### Minimum direct gap of Te2C (P4_2/mnm) as a function of pressure

For Te2C (P4_2/mnm), we look for the pressure that brings the minimum direct gap to 1.789 eV, to within 0.030 eV, using AK13 calculations in VASP. Before these calculations, the crystal structures were relaxed with HSE06+D3. The available settings are limited to 0, 0.5, 1, 1.5 and 2 GPa.

The search opens with a run at 0 GPa. The result is 1.986 eV.
Run one used an extreme setting, and its value was too high. That leaves settings on one side only, and 0.5 GPa comes next, giving 1.776 eV.
This result is within tolerance, and the search is done.